The aim of this part of the work was to locate the biaxial strain in the (001) plane for which the volume per atom of Li2CN2 (I4/mmm) equals 10.6 Å³ within a tolerance of 0.1 Å³. The calculations were carried out with LDA in VASP 6.6.1. Since runs are possible only at -3, -1.5, 0, +1.5 and +3 %, the answer is restricted to these values.

Starting at 0 %, we obtain 11.0 Å³. It is known that stretching a crystal usually gives it more volume. As the current result was too high, this pointed to −3 % as the next setting, and the run there gave 10.6 Å³. The result is thus within the tolerance, and the search concluded after two runs in total.